### Which biaxial strain in the (0001) plane gives GaBPN (P3m1) the wanted in-plane stress

For GaBPN (P3m1), we vary the biaxial strain in the (0001) plane and calculate the in-plane stress with PBEsol in Quantum ESPRESSO until it meets 6.318 GPa, within 1.000 GPa. The search is limited to the settings -3, -1.5, +1.5 and +3 %.

We start at -3 % and obtain -14.327 GPa.

Because more stretching needs more tensile stress, a result that is too low points to +1.5 % as the next setting. That run gives 5.932 GPa. The target of 6.318 GPa is met within the tolerance, so no further run is needed.